I had 8 crystals of space group P3_221 and wanted one with a band gap of 1.9 eV, give or take 0.2 eV. Using r2SCAN in VASP, I calculated the band gap for one candidate after another. Earlier calculations already give the volume per atom of each candidate, and I have collected them in the table below.

```
candidate	volume per atom (Å³)
TiO2	19.773
SiSe2	25.703
CO2	7.161
HgTe	32.767
HgS	25.409
HfO2	24.307
SiO2	12.658
HgSe	27.844
```

To pick the next candidate, I leaned on a pattern seen in earlier results for crystals of space group P3_221: where the volume per atom is larger, the band gap is mostly smaller.

1. I began with HgTe and got 0.9 eV.
2. The result is below the target, so I picked HgSe, whose volume per atom is smaller at 27.844 Å³. It gives 1.3 eV.
3. Drawing a straight line through the last two results, I expect the target near a volume per atom of 20.459 Å³. The closest candidate left is TiO2, at 19.773 Å³, which gives 3.9 eV.
4. Fitting a straight line to the last two results suggests a volume per atom of about 25.981 Å³. The nearest remaining candidate, SiSe2 with 25.703 Å³, gives 2.0 eV.

This crystal fits the target of 1.9 eV, and I stopped there after four runs.